Here we search for one setting. What biaxial strain in the (0001) plane brings the mean nearest-neighbour distance of Si8Ge5C (R3m) to 2.278 Å? We accept any result within 0.001 Å. The runs use MACE 0.3.16 with MACE-MPA-0. Our choice is limited to -3, -2, -1 and 0 %. Any other setting is outside what we can compute.

We start at 0 %. The result is 2.307 Å. So far the value is too high. Since stretching a crystal usually moves its atoms apart, the search moves to -2 %. That run gives 2.287 Å. Draw a straight line through the last two runs. It reaches the target at about -2.9 %. The nearest available setting is -3 %. It gives 2.278 Å. That is within the tolerance, so the search ends.